The question is which biaxial strain in the (0001) plane gives LiIO3 (P6_3) a birefringence of -0.153, within 0.001. Runs at several settings with PBE in VASP 6.6.1 answer it. For reference, the available settings are -2, -1, 0, +1 and +2 %, and no others.

The first run, at 0 %, gives -0.142. The value is above the target, and a single run cannot tell the direction, so we try +2 % next. The result is -0.153. This lies within the tolerance, so the search ends after two runs.